Setting the pressure to reach a wanted Fermi velocity for LaC2 (I4/mmm)

In this exercise we ask at which pressure the Fermi velocity of LaC2 (I4/mmm) reaches 7.613 ×10⁵ m/s, within 0.020 ×10⁵ m/s. We answer it with revPBE+D3(BJ) calculations in Quantum ESPRESSO. The atomic positions and cell shapes were taken from a relaxation with PBE. For this exercise, a calculation can be done at 0, 2, 4, 6 and 8 GPa, but not in between or beyond these values.

Run one is at 0 GPa and yields 7.152 ×10⁵ m/s. We began at one end of the range and got a value below the target. The search can only continue in one direction now. Trying 2 GPa gives 7.282 ×10⁵ m/s. A linear estimate from the last two runs puts the target at roughly 7.1 GPa. The nearest setting we can use is 8 GPa, which gives 7.607 ×10⁵ m/s. This meets the target of 7.613 ×10⁵ m/s within the tolerance, which took three runs in all.